## Adjustment of the density of CoAg3 (P-6m2) by variation of biaxial strain in the (0001) plane

For CoAg3 (P-6m2), the biaxial strain in the (0001) plane was sought at which the density equals 9.905 g/cm³ to within 0.020 g/cm³, using LAMMPS with EAM. No settings other than -2, -1, 0, +1 and +2 % are accessible in the calculations.

An initial calculation at 0 % resulted in 10.135 g/cm³.

As the result is too high and stretching a crystal usually lowers its density, the search was moved accordingly. With +2 %, 9.897 g/cm³ was obtained. The required value of 9.905 g/cm³ is reproduced within the tolerance. No further settings were tried.